Among 11 crystals that contain scandium, a crystal with a formation energy of -0.813 eV/atom is sought, within a tolerance of 0.030 eV/atom. Each candidate is calculated in turn, with PET-OMAD-S in UPET 0.3.1. For all candidates, the mean atomic mass is available in advance. The values are as follows.

```
candidate	structure	mean atomic mass (u)
ScCdSbS4	I-4	58.20
Sc2InN3	P-3m1	41.13
Sc3PbS4	Pm-3m	58.79
Lu3ScAu4Sn4	P-43m	152.72
ScAl3N4	P-43m	22.74
YSc2In2N5	Amm2	47.85
YSc2In3N6	P3m1	50.61
Sc4AlGaN6	C2	30.05
Sc5GaN6	P4/mmm	31.55
ScAuGe	P6_3mc	104.85
ScAl2B5N8	Cm	16.56
```

In earlier work on crystals that contain scandium, crystals with a higher mean atomic mass have mostly shown a higher formation energy. The next candidate is chosen with this in mind.

Starting with YSc2In2N5, the result was -1.084 eV/atom. Too low. Following the rule of thumb, Sc3PbS4 was chosen next for its higher mean atomic mass of 58.79 u, and it gave -1.443 eV/atom. For Sc3PbS4, the result moved in the wrong direction. This shows that the mean atomic mass is not all that matters. The search continues with the remaining candidates. As the value is too low, the search moved to a higher mean atomic mass, choosing Lu3ScAu4Sn4 (152.72 u). The calculation gave -0.813 eV/atom. This identifies the crystal in question, and no further candidates were examined.